# Finding the thickness of a film with (001) faces at which In (fcc) reaches a target work function

Calculations with PBE in GPAW 26.7.0 determine at which thickness of a film with (001) faces the work function of In (fcc) reaches 3.947 eV within 0.009 eV. Calculations are available only at 7.2, 9.6, 12 and 14.4 Å.

We start at 14.4 Å, which gives 3.921 eV. The value from the first run, made at an extreme setting, is below the target. The search therefore moves to the settings on one side, starting with 9.6 Å, which gives 3.965 eV. Between 9.6 Å and 14.4 Å the result must pass the target, so we run at 12 Å in between, obtaining 3.943 eV. This is within tolerance of the target, and the search ends.